Calculations with MACE-MPA-0 in MACE are used to determine the share of Ti replaced by Hf at which the density of Ti3NbO8 (C2/m) comes to 5.9 g/cm³, within a tolerance of 0.2 g/cm³. Runs can be made at 0, 33.3, 66.7 and 100 %, but not at values in between or beyond these.

The first run, at 100 %, gives 8.3 g/cm³. The first run already used a setting at one end of the available range, and its value came out too high. Only settings on one side of it are therefore left to try, so the search moves on to 66.7 %, which gives 7.1 g/cm³. From the last two points, a straight line hits the target at about 33 %. Running at 33.3 %, as close as the settings allow, yields 5.9 g/cm³. This meets the target of 5.9 g/cm³ within the tolerance, and so the search is finished.